### Dependence of the in-plane stress of CaAgAs (P-62m) on biaxial strain in the (0001) plane

The question addressed is at which biaxial strain in the (0001) plane the in-plane stress of CaAgAs (P-62m) comes to −1.44 GPa, within 0.20 GPa. It is answered with PBE calculations in VASP. The available settings are limited to -1.6, -0.8, +0.8 and +1.6 %.

The initial calculation is performed at −0.8 % and yields −0.94 GPa. The value obtained so far is too high. Since more stretching needs more tensile stress, −1.6 % was run next, and −1.95 GPa was obtained. No setting gives a result within the tolerance. The target of −1.44 GPa lies between the results for the neighbouring settings −1.6 % and −0.8 %, but neither is close enough. The closest is −0.8 %, with −0.94 GPa. A straight line between the two results reaches −1.44 GPa at about −1.20 %.